**Progress on finding the biaxial strain in the (110) plane that gives Ba2SnO4 (I4/mmm) the wanted band gap**

Using LAK in VASP, we searched for the biaxial strain in the (110) plane that brings the band gap of Ba2SnO4 (I4/mmm) to 4.093 eV, with a tolerance of 0.030 eV. Before these calculations, the crystal structures had been relaxed with PBEsol. The set of settings we were able to run comprises -3, -1.5, 0, +1.5 and +3 % and nothing else.

A first run at 0 % yielded 3.835 eV. As the value fell short of the target and one point could not show the way, we added a run at +1.5 %, which returned 3.668 eV.

A straight line through the last two runs reaches the target at about −2.3 %. The nearest available setting is −3 %, and the run there gave 4.114 eV. Since this is within the tolerance, the search was complete.

All of the runs described above appear in the next table, listed in the sequence in which they were made.

| strain (%) | band gap (eV) |
|---|---|
| 0 | 3.835 |
| 1.5 | 3.668 |
| −3 | 4.114 |